MACE-MPA-0 calculations in MACE, one candidate at a time, seek a longitudinal speed of sound of 3.68 km/s (within 0.10 km/s) among 15 crystals of four elements. For each candidate, the volume per atom from earlier calculations is as follows.

\begin{tabular}{lrr}
\hline
candidate & structure & volume per atom (Å³) \\
\hline
Ti2TaRuO8 & Immm & 11.2 \\
ZrHfTi4N6 & Cm & 10.5 \\
Sr2ScNbO6 & Amm2 & 14.0 \\
BaSr2Hf3O9 & P4/mmm & 14.4 \\
Zn3CdTe2Se2 & Pm & 28.1 \\
Co5Pd3SiGe3 & P3m1 & 13.1 \\
Ga3BP3N & Amm2 & 16.0 \\
AgSnBO4 & I-4 & 13.9 \\
Hf3Nb2Cr3N8 & Pm & 10.4 \\
YSc4GaN6 & P2/c & 11.8 \\
HfCoNiSi2 & P4\_2/mmc & 13.6 \\
Li2AlGaO4 & C222\_1 & 11.3 \\
BaSrCu2O4 & P-1 & 15.9 \\
Mg2SiSnAs4 & C2 & 26.1 \\
Zr2HfMoN4 & Cm & 11.9 \\
\hline
\end{tabular}

For crystals of four elements, earlier results link a larger volume per atom mostly to a lower longitudinal speed of sound. The search uses this to choose candidates.

The first candidate is Hf3Nb2Cr3N8, with a longitudinal speed of sound of 5.90 km/s.

The result is too high, so Ga3BP3N follows, with a larger volume per atom of 16.0 Å³. It yields 5.18 km/s.

By a straight line through the last two results, the target lies at a volume per atom of about 27.7 Å³. Zn3CdTe2Se2 (28.1 Å³) is nearest and yields 3.64 km/s.

With the result inside the tolerance of the target, this crystal is the one sought. The search took three runs.